Using PBE in GPAW 26.7.0, we search for the pressure at which the mean nearest-neighbour distance of GaAuSe2 (P3m1) equals 2.503 Å within 0.002 Å. The available settings are limited to 0, 1, 2 and 3 GPa.

Starting at 0 GPa gives 2.518 Å. The value so far is too high. Since pressure usually brings the atoms closer together, the next run used 2 GPa, which gave 2.491 Å. By a straight line through the last two points, the target lies near 1.1 GPa. At 1 GPa, the closest available, the result is 2.504 Å. The result meets the target of 2.503 Å within tolerance, and the search is complete.